We look for a crystal among 11 crystals that contain hafnium whose formation energy is -2.71 eV/atom, to within 0.10 eV/atom. Each candidate is calculated separately with MACE-MPA-0, using MACE.

Earlier calculations already give the mean nearest-neighbour distance for every candidate. These values are collected in the following table.

| candidate | structure | mean nearest-neighbour distance (Å) |
|---|---|---|
| Ba2HfTiO6 | Fm-3m | 2.201 |
| HfVAlC | P-6m2 | 2.307 |
| HfTiO4 | P-42_1m | 1.988 |
| Hf2Ti2MoN5 | Imm2 | 2.165 |
| ZrHfN2 | P4/nmm | 2.241 |
| SrCaHfIrO6 | I-4 | 2.127 |
| ZrHfSi2 | Pmmm | 2.717 |
| ZrHf2NbSe8 | P-4m2 | 2.680 |
| Hf3Ti2C5 | Immm | 2.239 |
| BaCaZrHfO6 | I-4 | 2.207 |
| ZrHf2TiN4 | Pmm2 | 2.222 |

Among crystals that contain hafnium, a larger mean nearest-neighbour distance mostly goes with a higher formation energy, as earlier results show. We use this to choose which candidate to calculate.

The first candidate is Hf3Ti2C5. Its formation energy comes out as -0.92 eV/atom.

The value exceeds the target. A candidate with a smaller mean nearest-neighbour distance is HfTiO4 (1.988 Å), and its result is -3.42 eV/atom.

From a linear estimate through the two most recent results, the target should lie at a mean nearest-neighbour distance of about 2.059 Å. The next candidate is SrCaHfIrO6, with 2.127 Å, and it gives -2.65 eV/atom.

This is within tolerance: SrCaHfIrO6, with -2.65 eV/atom (target -2.71 eV/atom, three runs in total).